## Setting the volume per atom of KMgAs (P4/nmm) with the biaxial strain in the (100) plane: a worked example

In this example we search for a value of the biaxial strain in the (100) plane. At that value, the volume per atom of KMgAs (P4/nmm) should be 28.21 Å³, give or take 0.10 Å³. We use PBE in VASP for every run. Only the following settings can be chosen for a run: -3, -1.5, 0, +1.5 and +3 %.

Our starting point is 0 %. There the calculation gives 27.47 Å³. The current value is too low. Here the physics helps, since stretching a crystal usually gives it more volume. The next setting is therefore +1.5 %. It gives 28.16 Å³. This is within the tolerance. So the search stops here.